Calculations with mBJ in VASP 6.6.1 are used to find, among 14 crystals of three elements, a crystal with a minimum direct gap of 0.9 eV, within 0.2 eV. The candidates are treated one at a time. The calculations were performed on crystal structures that had first been relaxed with r2SCAN. The mean atomic mass of each candidate is already known and is listed in the following table.

\begin{tabular}{lr}
\hline
candidate & mean atomic mass (u) \\
\hline
BNO4 (P3\_121) & 15 \\
Zr3Si3N8 (C2) & 34 \\
In2AsP (Pm) & 84 \\
Hf2Al2O7 (C2/m) & 48 \\
BiSbO4 (Cmmm) & 66 \\
LaAlO3 (P3m1) & 43 \\
MgMnO2 (P2\_1/m) & 28 \\
BaCu2Se2 (I4/mmm) & 84 \\
HfZnN2 (I4\_1/amd) & 68 \\
Si7SnC8 (Cm) & 26 \\
AlBiO3 (Imma) & 57 \\
Li2CO3 (P6\_3/mmc) & 12 \\
TaIrGe (half-Heusler) & 149 \\
Al4P3N (R3m) & 27 \\
\hline
\end{tabular}

Among crystals of three elements, a higher mean atomic mass has generally been found to accompany a smaller minimum direct gap in earlier results. The selection of candidates is guided accordingly.

The search begins with Zr3Si3N8, for which the calculation gives 2.3 eV. The result is above the target, which points to a crystal with a higher mean atomic mass. For AlBiO3, with a mean atomic mass of 57 u, the value obtained is 2.8 eV. The value obtained for AlBiO3 moved in the wrong direction, indicating that the mean atomic mass is not all that governs the result. To lower the result, a candidate with a higher mean atomic mass is selected, namely In2AsP (84 u). It yields 1.0 eV. As this value is within the tolerance of the target, the search is concluded, and this crystal is the one sought.